This section searches for the uniaxial strain along z that brings the energy above the undeformed crystal of TiO2 (rutile) to 8.6 meV/atom, to within 0.4 meV/atom, using PBE calculations in the unnamed plane-wave code. The choice is limited to +0.6, +1.2, +1.8 and +2.4 %, since these are the only settings at which runs can be made.

Starting at +0.6 %, the calculation gives 0.5 meV/atom. It is known that the energy rises as the crystal is deformed further. As the value obtained so far is too low, the search moves to +1.8 %, and the result there is 4.9 meV/atom. That step was in the right direction but too small, and the next run is at +2.4 %. It yields 8.6 meV/atom. This is close enough to the target to fall within the tolerance, and the search finishes with three runs.